# The share of Nb replaced by Zr at which TaNbN (P31m) reaches a given density

To find the share of Nb replaced by Zr at which TaNbN (P31m) has a density of 11.24 g/cm³ (within 0.05 g/cm³), calculations were run with r2SCAN using VASP. Calculations exist at 0, 33.3, 66.7 and 100 %. Settings in between were not run.

The search starts at 33.3 %, where the result is 11.58 g/cm³. This is too high. With one run it is not yet clear which way to go, so a second run is made at 100 %. It gives 10.92 g/cm³. From a straight line through the last two points, the target lies at about 68 %. The run at 66.7 %, which is closest to that, gives 11.25 g/cm³. This meets the target of 11.24 g/cm³ within the tolerance. The search took three runs in total.